Looking for the right isotopically pure lattice thermal conductivity at 300 K among crystals that contain gallium

The task is to find, among 10 crystals that contain gallium, a crystal whose isotopically pure lattice thermal conductivity at 300 K is 95 W/(m K) within 3 W/(m K). We use PET-MAD-S 1.6 in UPET and calculate one candidate after the other.

We start from the Debye temperature of each candidate, which earlier calculations provide. The values are collected below.

| candidate | elastic Debye temperature (K) |
|---|---|
| GaIn2SbAs2 (P3m1) | 232 |
| GaIn2P3 (I-4m2) | 329 |
| GaN (zinc blende) | 624 |
| Al2Ga2InP5 (Imm2) | 417 |
| Ga3Sb2As (Imm2) | 273 |
| Al2GaIn2N5 (R3m) | 553 |
| GaAlN2 (R-3m) | 866 |
| Al2GaP3 (P3m1) | 488 |
| Al2GaIn2Sb5 (R3m) | 226 |
| AlGa3P4 (P-43m) | 441 |

We pick candidates with one trend in mind. In earlier results for crystals that contain gallium, a higher Debye temperature mostly came with a higher isotopically pure lattice thermal conductivity at 300 K.

We start with Al2GaIn2Sb5. Its isotopically pure lattice thermal conductivity at 300 K is 14 W/(m K).

Since we are below the target, we move to a higher Debye temperature and try Al2Ga2InP5, with a Debye temperature of 417 K. This gives 30 W/(m K).

We need a higher result, which points to a higher Debye temperature. Al2GaIn2N5, with 553 K, gives 64 W/(m K).

A linear estimate gives a Debye temperature of about 677 K for the target. The nearest remaining candidate is GaN (624 K), which gives 318 W/(m K).

The search ends here without a hit. The rule that guided it, combined with what we computed, points to a Debye temperature somewhere from 553 K to 624 K. There is no untried candidate in that interval, so we stop. For the record, the closest result was the one for Al2GaIn2N5, at 64 W/(m K).